## Selecting from crystals that contain gallium by elastic constant C11

Among 13 crystals that contain gallium, which has an elastic constant C11 of 161.4 GPa, within 9.0 GPa? To find out, we calculated the elastic constant C11 of one candidate at a time with MACE-MPA-0 in MACE.

Earlier calculations give the mean nearest-neighbour distance of every candidate. These values are collected in the table below.

| candidate | mean nearest-neighbour distance (Å) |
|---|---|
| Al3Ga2As3P2 (R3m) | 2.4257 |
| LuGaO3 (R3) | 2.0359 |
| AlGaS3 (R-3) | 2.3946 |
| GaAuGeTe4 (I-4) | 2.6755 |
| Y2Ga5In (I4/mmm) | 3.0637 |
| Ga6Sb5As (P3m1) | 2.6334 |
| EuGaRu2As (I4mm) | 2.6096 |
| La2GaAgAu4 (R-3m) | 2.9420 |
| GaN (rock salt) | 2.1322 |
| Al2GaIn4As7 (R3m) | 2.5565 |
| MnGaFe (P6_3/mmc) | 2.4526 |
| Ga4Fe (Im-3m) | 2.3846 |
| La2ScGaO6 (R-3) | 2.0941 |

For crystals that contain gallium, earlier results indicate that the elastic constant C11 is mostly lower where the mean nearest-neighbour distance is larger. The choice of candidates follows this trend.

1. For the first candidate, La2GaAgAu4, the calculation yields an elastic constant C11 of 68.9 GPa.
2. This is too low, so the next candidate should have a smaller mean nearest-neighbour distance. We chose EuGaRu2As, with a mean nearest-neighbour distance of 2.6096 Å, which gives 148.5 GPa.
3. A straight line through the last two results puts the target at a mean nearest-neighbour distance of about 2.5557 Å. Of the candidates left, Al2GaIn4As7 comes nearest (2.5565 Å), and it gives 94.6 GPa.
4. The result for Al2GaIn4As7 moved away from the target, against the rule of thumb, so the mean nearest-neighbour distance is not all that matters here. The search continues nonetheless. Since the result is too low, we moved to a smaller mean nearest-neighbour distance and calculated Ga4Fe (2.3846 Å), obtaining 166.6 GPa.

That matches the target of 161.4 GPa, so this is the crystal sought, found after four runs.